## Finding the volume per atom that gives BP (zinc blende) a chosen pressure

The task is to find the volume per atom at which BP (zinc blende) has a pressure of -9 GPa, to within 1 GPa. The calculations use r2SCAN+D3(BJ) in VASP 6.6.1. Only the following settings are available for runs: 11.448, 11.682, 11.915 and 12.149 Å³.

A first calculation at 11.448 Å³ yields 1 GPa. At this stage the value is too high. Physics helps with the next step: a smaller volume means a higher pressure. We therefore choose 11.915 Å³, which gives -6 GPa. A straight line through the last two runs reaches the target at about 12.12 Å³. The nearest available setting is 12.149 Å³, which gives -9 GPa. This result is close enough to the target of -9 GPa, and we stop here after three runs.